### Biaxial strain in the (001) plane as a means to set the strain normal to the plane of ZrSiO4 (I4_1/a)

The target is a strain normal to the plane of 0.88 % ± 0.09 % for ZrSiO4 (I4_1/a). The required biaxial strain in the (001) plane is found from SevenNet-0+D3(BJ) runs in SevenNet. The accessible settings are restricted to -1, -0.5, +0.5 and +1 %.

At +0.5 %, the result is -0.43 %.

Because a crystal that is stretched in a plane usually gets thinner across it, a value that is too low points to -0.5 %. It gives 0.44 %.

A linear estimate from the last two runs points to about -1.01 %. We run the nearest setting, -1 %, and obtain 0.87 %.

This is within tolerance, and the search ends.